Calculations with PBE, carried out in VASP 6.6.1, are used to find the strain along [0001] under uniaxial stress at which Co6WMo (P-6m2) has a transverse strain of −0.238 %, to within 0.050 %. At settings other than -2, -1, +1 and +2 %, no runs could be done.

The first run, at +2 %, gives −0.440 %.

The current result is too low, and a crystal that is stretched in one direction usually shrinks across it. This fixes the side on which the next setting is chosen. At −1 % the calculation gives 0.241 %.

A straight line fitted through the two latest points meets the target near +1.1 %. The closest setting available, +1 %, yields −0.226 %.

This result is close enough to the target of −0.238 %, so the search stops here, after three runs in total.